The question is which biaxial strain in the (001) plane brings the density of AgAu2 (Cmcm) to 15.50 g/cm³ within 0.01 g/cm³. It is answered by runs with PBE in VASP 6.6.1. The available settings are limited to -1, -0.5, 0, +0.5 and +1 %.

The search begins at -1 %, which gives 15.63 g/cm³. So far the value is too high. It is known that stretching a crystal usually lowers its density. This points to -0.5 % as the next setting. The result is 15.58 g/cm³. Joined by a straight line, the last two runs reach the target at about +0.30 %. So the next run is at +0.5 %, the nearest setting available. It gives 15.50 g/cm³. This is within the tolerance. The search ends.

The runs, in the order in which they were made, are as follows.

| strain (%) | density (g/cm³) |
|---|---|
| -1 | 15.63 |
| -0.5 | 15.58 |
| 0.5 | 15.50 |